Which of the crystals that contain sulfur has the wanted Fermi velocity

We search among 11 crystals that contain sulfur for one with a Fermi velocity of 1.34 ×10⁵ m/s within 0.20 ×10⁵ m/s, computing one candidate after the other with PBEsol in Quantum ESPRESSO. For each candidate, the table gives the mean nearest-neighbour distance known from earlier calculations.

| candidate | structure | mean nearest-neighbour distance (Å) |
|---|---|---|
| GaCuSeS | P3m1 | 2.293 |
| ZnCoSO | P3m1 | 2.039 |
| GaAgSO | P3m1 | 2.148 |
| Ga2TeS | P4/mmm | 2.767 |
| CdSnS2 | P4/mmm | 2.776 |
| PbS | P4_2/mmc | 2.790 |
| ZrS | P4/nmm | 2.590 |
| RbIrS2 | R-3m | 2.560 |
| MnAlSbS | R3m | 2.425 |
| MnCdSeS | R3m | 2.637 |
| GaAuSO | P3m1 | 2.158 |

To choose candidates, we use a trend from earlier results: among crystals that contain sulfur, a larger mean nearest-neighbour distance mostly comes with a higher Fermi velocity. We start with Ga2TeS, which gives 9.02 ×10⁵ m/s. Since the value is too high, we choose ZnCoSO, with a smaller mean nearest-neighbour distance of 2.039 Å, and obtain 1.33 ×10⁵ m/s. The result satisfies the target 1.34 ×10⁵ m/s, so the search ends here. It takes two runs.